To find a crystal among 13 crystals of space group P-4m2 that contain selenium with a bulk modulus of 50.3 GPa, within 0.8 GPa, the candidates were calculated one by one with r2SCAN, using VASP.

Earlier calculations had provided the volume per atom for every candidate. These values are given in the following table.

\begin{tabular}{lr}
\hline
candidate & volume per atom (Å³) \\
\hline
Cd2TeSe & 32.0 \\
HgCdSe2 & 29.3 \\
Mg2TeSe & 29.8 \\
TlCuSe2 & 25.8 \\
InCuSe2 & 24.6 \\
Hg2SeS & 27.9 \\
Al3CuAs2Se2 & 22.2 \\
Mg2SeS & 24.3 \\
Cd2SeS & 27.2 \\
GaAgSe2 & 24.8 \\
MgHgSe2 & 27.8 \\
Cd4Te3Se & 33.7 \\
Hg4Te3Se & 34.1 \\
\hline
\end{tabular}

For crystals of space group P-4m2 that contain selenium, a larger volume per atom had mostly coincided with a lower bulk modulus in earlier results, so candidates were selected with this in mind.

Starting with Cd4Te3Se, the bulk modulus was found to be 42.8 GPa.

The value fell short of the target, and Mg2TeSe, whose volume per atom of 29.8 Å³ was smaller, was calculated next. It gave 43.4 GPa.

This was too low, so a crystal with a smaller volume per atom was tried next: Cd2SeS, with a volume per atom of 27.2 Å³. It gave 56.2 GPa.

A straight line through the last two results gave about 28.4 Å³ for the volume per atom at the target. The candidate left closest to this was Hg2SeS, at 27.9 Å³, and it gave 53.5 GPa.

The value exceeded the target, and HgCdSe2, whose volume per atom of 29.3 Å³ was larger, was calculated next. It gave 51.0 GPa.

With this result the crystal being looked for had been found, after five runs.